Using SevenNet-0 in SevenNet, I searched for the biaxial strain in the (0001) plane that gives Ga5Co2Ru3 (R-3m) a volume per atom of 13.281 Å³, within 0.030 Å³. I could only run the calculations at -1.5, 0, +1.5 and +3 %.

At −1.5 %, the first result is 13.109 Å³. The last result was too low. Since stretching a crystal usually gives it more volume, the target lies toward +1.5 %, and that run gave 13.501 Å³.

From a straight line through the last two points, the target should lie at about −0.2 %. The closest setting I can use is 0 %, and it gives 13.282 Å³. This is within the tolerance, so I stopped after three runs.